Maximum zone-centre phonon frequency without LO shift across crystals of four elements: finding a match to the target

Here 13 crystals of four elements are screened for a maximum zone-centre phonon frequency without LO shift of 762.48 cm⁻¹, with a tolerance of 30.00 cm⁻¹, by calculating one candidate after the other with SevenNet-l3i5+D3(BJ) in SevenNet 0.13.0. From earlier calculations, the mean nearest-neighbour distance of each candidate is already known:

```
candidate            mean nearest-neighbour distance (Å)
SiGePb2O8 (Pm)                                    1.9320
GaIn3Te2Se2 (P3m1)                                2.7016
LaAl2BiO6 (P4/mmm)                                2.0457
Hf2NiPtGe2 (P-4m2)                                2.5455
InAgH4O4 (P2/m)                                   1.2419
Lu2YTiO6 (R32)                                    2.0478
Ba7CaPb8O24 (Pm-3m)                               2.3314
PtSnSe2S2 (Pm)                                    2.4877
MgHfTiO5 (C2/m)                                   1.9470
SiGeSn2O8 (I-4m2)                                 1.7670
Ga4Te2SeS (P3m1)                                  2.5060
ZnHgTeSe (R3m)                                    2.5576
La2YAlO6 (P4/mmm)                                 2.1104
```

Since earlier results for crystals of four elements show that a larger mean nearest-neighbour distance mostly comes with a lower maximum zone-centre phonon frequency without LO shift, that relation is used to decide which candidate to try.

First up is SiGePb2O8, with a result of 807.16 cm⁻¹.

The result is too high, so a crystal whose mean nearest-neighbour distance is larger comes next. That is MgHfTiO5 (1.9470 Å), which gives 751.94 cm⁻¹.

That matches the target of 762.48 cm⁻¹, and the search ends after two runs.